## Adjustment of the biaxial strain in the (001) plane to reach a chosen mean nearest-neighbour distance for GaAlAs2 (P-4m2)

This workflow searches for the biaxial strain in the (001) plane that brings the mean nearest-neighbour distance of GaAlAs2 (P-4m2) to 2.476 Å (tolerance 0.001 Å). Each run is a PBE calculation in VASP 6.6.1. Only the settings -1.5, -1, -0.5 and 0 % are available for runs in this workflow.

At 0 %, the initial run yields 2.483 Å. Because stretching a crystal usually moves its atoms apart and the current value is too high, the workflow selects -1 % as the next setting. It returns 2.474 Å. The target lies between the results at -1 % and 0 %, so the next run is at -0.5 %, between the two. It gives 2.479 Å. The workflow reports no suitable setting. The target, 2.476 Å, falls between the results of the adjacent settings -1 % and -0.5 %, and neither is within the tolerance. -1 % is the closer, giving 2.474 Å. A linear estimate puts the crossing at about -0.80 %.